We want to find, among 10 crystals of the NiAs type that contain selenium, one whose mean nearest-neighbour distance is 2.4636 Å to within 0.0200 Å. Each candidate is calculated in turn with r2SCAN in VASP 6.6.1.

Below, each candidate is shown with its mean atomic mass, known beforehand.

| candidate | mean atomic mass (u) |
|---|---|
| TiSe | 63 |
| SnSe | 99 |
| PbSe | 143 |
| InSe | 97 |
| ZnSe | 72 |
| PdSe | 93 |
| CdSe | 96 |
| HfSe | 129 |
| ZrSe | 85 |
| BeSe | 44 |

Among crystals of the NiAs type that contain selenium, a higher mean atomic mass has mostly gone together with a larger mean nearest-neighbour distance in earlier results. We use this to choose the next candidate.

Starting with PbSe, the mean nearest-neighbour distance is 3.1078 Å. Because the result is too high, we choose BeSe next, whose mean atomic mass of 44 u is lower. Its value is 2.4576 Å. Since the result agrees with the target value, 2.4636 Å, within the tolerance, this is the crystal we wanted.